### The Young's modulus across crystals with the rock-salt structure and the search for a target value

Which of 10 crystals with the rock-salt structure has a Young's modulus of 430.98 GPa, within 20.00 GPa? The Young's modulus is calculated for one candidate at a time with AM05 in SIESTA 5.4.2. As a starting point, the table below gives the volume per atom of each candidate, taken from earlier calculations.

| candidate | volume per atom (Å³) |
|---|---|
| YAs | 23.90 |
| KCl | 32.21 |
| MgO | 9.58 |
| NaH | 14.22 |
| LaS | 24.85 |
| ZrN | 11.84 |
| HfC | 12.20 |
| BaO | 21.23 |
| ZrC | 12.72 |
| VN | 8.51 |

Earlier results for crystals with the rock-salt structure show a tendency for the Young's modulus to be lower when the volume per atom is larger. This is used to guide the selection.

The search begins with YAs. Its Young's modulus is 137.11 GPa. This is too low, so a crystal with a smaller volume per atom comes next: ZrN, whose volume per atom is 11.84 Å³. It gives 408.11 GPa. A straight line through the last two results puts the target at a volume per atom of about 10.82 Å³. Of the crystals left, MgO comes nearest, with 9.58 Å³, and gives 289.06 GPa. With MgO, the value moves away from the target rather than toward it, showing that the volume per atom is not the only factor. The search goes on. Since the result is too low, the next candidate should have a smaller volume per atom. We choose VN, with 8.51 Å³, and obtain 440.07 GPa. This value agrees with the target of 430.98 GPa within the tolerance, so this crystal is the one looked for.